At what biaxial strain in the (001) plane does the density of ZrWO5 (Pm) reach 6.07 g/cm³, within 0.02 g/cm³? Calculations with rev-vdW-DF2 in CP2K 2026.2 were used to find out. Calculations are available only at the following settings: -1, 0, +1 and +2 %.

A first calculation at 0 % yields 6.21 g/cm³. The value so far is too high. Since stretching a crystal usually lowers its density, the next setting to try is +1 %, which gives 6.11 g/cm³.

Still short of the target, though in the right direction. A run further along, at +2 %, yields 6.01 g/cm³. No setting reaches the target within the tolerance. The target of 6.07 g/cm³ lies between the results for +1 % and +2 %, which are neighbours, but neither is close enough. The nearer one is +1 %, with 6.11 g/cm³. A straight line between the two results would hit the target at about +1.4 %.